Which of the crystals of four elements has the wanted minimum direct gap

Problem: which of 14 crystals of four elements has a minimum direct gap of 1.504 eV, within 0.100 eV? I calculate the minimum direct gap with PBEsol in Quantum ESPRESSO 7.5, one candidate at a time. I start from the mean nearest-neighbour distances found in earlier calculations, listed here for each candidate.

```
candidate   structure  mean nearest-neighbour distance (Å)
Mg2TiSnO6          R3                                 1.97
Zn3HgPbS5         R3m                                 2.40
ZrSi2Ge3N8         C2                                 1.78
YAl2Cu3O6        C2/m                                 1.88
Ga4As2PN          I-4                                 2.15
ZnHg2PbS4         R3m                                 2.50
KCSN             Pbcm                                 1.73
SrCaNF            R3m                                 2.49
Al2In4AsP5       Pmm2                                 2.47
AlGa2SbAs2       Imm2                                 2.50
Cs2BaSnI6        P4/m                                 3.31
HfZnAu2S4       I-42m                                 2.38
ZnGa4CdO8       F-43m                                 2.00
BaTi2SnO6      P4/mmm                                 2.12
```

In earlier results for crystals of four elements, the minimum direct gap is mostly smaller when the mean nearest-neighbour distance is larger. This tells me which candidate to try.

First I calculate Al2In4AsP5: 1.037 eV.

Since that falls short, I pick HfZnAu2S4, with the smaller mean nearest-neighbour distance of 2.38 Å. Its result is 1.051 eV.

To bring the value up I need a smaller mean nearest-neighbour distance, so I calculate Ga4As2PN (2.15 Å) and find 0.423 eV.

The value for Ga4As2PN moved the wrong way. The mean nearest-neighbour distance is clearly not the only thing that counts, and I continue. To bring the value up I need a smaller mean nearest-neighbour distance, so I calculate KCSN (1.73 Å) and find 3.988 eV.

I draw a straight line through the last two results. It meets the target at a mean nearest-neighbour distance near 2.02 Å, so I take ZnGa4CdO8, with 2.00 Å, and get 2.043 eV.

A linear estimate from the last two results gives a mean nearest-neighbour distance of about 2.07 Å. The closest remaining candidate is BaTi2SnO6 (2.12 Å), which yields 1.518 eV.

This is the crystal I was looking for, found after six runs.